Among 11 crystals that contain copper, one with a minimum direct gap of 1.16 eV within 0.02 eV is sought. r2SCAN calculations in VASP 6.6.1, one candidate at a time. Prior structure relaxation: PBE+D3(BJ).

Known mean atomic mass of each candidate:

| candidate | mean atomic mass (u) |
|---|---|
| CuBiSCl2 (Cmcm) | 75.1 |
| CuSbCl2F2 (Pmn2_1) | 49.0 |
| CuSbBr2F2 (Pmn2_1) | 63.9 |
| AlCuBr2Cl2 (Cm) | 53.5 |
| CuSbS2 (Pnma) | 62.4 |
| InCuI3Br (Cm) | 106.5 |
| CuSbTe2 (Pnma) | 110.1 |
| CuSbSe2 (Pnma) | 85.8 |
| AlCuI3Br (Cm) | 91.9 |
| ScCuI3Br (Cm) | 94.9 |
| GaCuBr4 (C2/m) | 75.5 |

The search is guided by earlier results for crystals that contain copper: where the mean atomic mass is higher, the minimum direct gap is mostly smaller.

1. GaCuBr4 first. Its minimum direct gap comes out as 0.62 eV.
2. Since the target is undershot, the next candidate is CuSbCl2F2, whose mean atomic mass is lower at 49.0 u, and it returns 1.17 eV.

This crystal is the one looked for, and the search ends here.